Using PBE+D2 in Quantum ESPRESSO, we calculate the minimum direct gap of 8 crystals of space group R3 one by one until a value of 4.33 eV, within 0.10 eV, is found. The crystal structures had been relaxed with PBE before these calculations. The following table gives the mean atomic mass, which is known for all candidates.

```
candidate   mean atomic mass (u)
KLiNb2O6                      33
NaLiNb2O6                     31
Sc3GaO6                       30
NaLiNb2Se6                    69
Al2GaInO6                     33
AlGaIn2O6                     42
AlGaIn2S6                     52
NaLiNb2S6                     41
```

In crystals of space group R3, as earlier results show, those with a higher mean atomic mass mostly have a smaller minimum direct gap. The search is directed accordingly.

For AlGaIn2O6, the first candidate, the minimum direct gap comes out as 2.08 eV. Since the result is too low, the next candidate should have a lower mean atomic mass. We choose Sc3GaO6, with 30 u, and obtain 4.36 eV. This value agrees with the target of 4.33 eV within the tolerance, so this crystal is the one looked for.